# Matching a target longitudinal speed of sound within a set of crystals of space group Pm-3m that contain boron

Using PET-OMat-S in UPET 0.3.1, we went through 13 crystals of space group Pm-3m that contain boron one candidate at a time, looking for one with a longitudinal speed of sound of 6.014 km/s, within 0.200 km/s. For reference, the table below lists the volume per atom of each candidate, taken from earlier calculations.

\begin{tabular}{lr}
\hline
candidate & volume per atom (Å³) \\
\hline
SrB6 & 10.55 \\
NdB6 & 10.09 \\
Sc3SnB & 20.19 \\
TiTa3B4 & 12.00 \\
CaB6 & 10.18 \\
YAg3B & 18.00 \\
Sc3InB & 20.64 \\
La3InB & 30.30 \\
YB6 & 9.84 \\
LaB6 & 10.25 \\
YRh3B & 14.79 \\
BaB6 & 11.16 \\
Sc3BBi & 20.65 \\
\hline
\end{tabular}

Among crystals of space group Pm-3m that contain boron, a larger volume per atom has mostly gone together with a lower longitudinal speed of sound in earlier results. This trend guides which candidate we try next.

We begin with Sc3BBi, whose longitudinal speed of sound comes out at 5.306 km/s.

The value lies below the target, so we move to YAg3B, whose smaller volume per atom of 18.00 Å³ should help. It gives 4.217 km/s.

Against expectation, the value for YAg3B moved away from the target, so the volume per atom is only part of the picture. We continue nonetheless. Since the value is too low, the next candidate should have a smaller volume per atom. We chose TiTa3B4, with 12.00 Å³, and found 5.999 km/s.

The result falls within the tolerance, so this is the crystal the search was after.